# Screening crystals of space group R3 by formation energy

Goal: a formation energy of −0.6574 eV/atom, within 0.1000 eV/atom, among 11 crystals of space group R3. Candidates are calculated singly with PBEsol in VASP 6.6.1.

Earlier calculations give the volume per atom of each candidate:

| candidate | volume per atom (Å³) |
|---|---|
| Co3NiSi3Ge | 11.0 |
| Ir3RuSi3Ge | 13.4 |
| BaHfFe2O6 | 12.1 |
| Sc3BiO6 | 12.5 |
| TiGa3O6 | 10.0 |
| SrSiAs | 25.2 |
| ScGa2InSe6 | 22.9 |
| Al4NiPt3 | 13.9 |
| Sc2Al5InO12 | 9.6 |
| AlGa5As6 | 22.7 |
| Ti3GaO6 | 10.2 |

Earlier results hold a useful trend for crystals of space group R3. Their formation energies mostly rise with their volumes per atom, so a larger volume per atom points to a higher formation energy, and this guides the choice.

For the first candidate, SrSiAs, the result is −0.4731 eV/atom. Above the target: the next choice is ScGa2InSe6, with a smaller volume per atom of 22.9 Å³, giving −0.7117 eV/atom. This is the crystal sought. It was found after two runs.